The question is at which pressure the volume per atom of ZnNiN2Cl2 (Amm2) reaches 14.58 Å³, within 0.08 Å³. Calculations with rev-vdW-DF2 in VASP answer it. Only the settings 0, 2, 4 and 6 GPa are available for runs.

A first run at 0 GPa gives 15.19 Å³. The current value is too high. It is known that pressure lowers the volume per atom. The next setting is chosen on that basis. The run uses 4 GPa. It gives 14.14 Å³. The last two results define a straight line. It meets the target near 2.3 GPa. The next run is at 2 GPa, the nearest available setting, and gives 14.57 Å³. This matches the target of 14.58 Å³ closely enough. The search ends.